We want the volume per atom of Si (diamond) to come to 21.474 Å³, within 0.100 Å³, and ask which share of Si replaced by Ge achieves this. The answer comes from PET-MAD-S 1.6 calculations in UPET 0.3.1. We can carry out runs at 0, 37.5, 50, 87.5 and 100 % and at no other settings.

The search opens with a run at 37.5 %, which gives 21.079 Å³. Too low, then. One point says nothing about direction, so we add a run at 50 % and obtain 21.413 Å³. This result lies within the tolerance, which completes the search.